Aim: find which of 11 crystals that contain oxygen reaches a mean nearest-neighbour distance of 2.23 Å, give or take 0.01 Å. Method optB88-vdW, program VASP 6.6.1, one crystal at a time.

The candidates with their known mean atomic mass:

```
candidate         structure  mean atomic mass (u)
Cu2O           antifluorite                 47.70
TiO2               I4_1/amd                 26.62
MgO2                   Pa-3                 18.77
Ga2CdO4              spinel                 45.12
HfPbO3     cubic perovskite                 86.74
YAlO3                  R-3c                 32.78
NaLaTi2O6            P4/mmm                 35.36
AlGaCu2O4             P-3m1                 35.97
Hf2CO                  R-3m                 96.25
YAlO3                  Pnma                 32.78
Ba3GaO                Pm-3m                 99.54
```

For crystals that contain oxygen, earlier results suggest that the mean nearest-neighbour distance is mostly larger where the mean atomic mass is higher. I pick candidates on that basis. The first crystal I calculate is TiO2, with a mean nearest-neighbour distance of 1.94 Å. The result is too low. Next is Cu2O, with a mean atomic mass of 47.70 u, which is higher. It gives 2.23 Å. It matches 2.23 Å within the tolerance, so this is the crystal I wanted.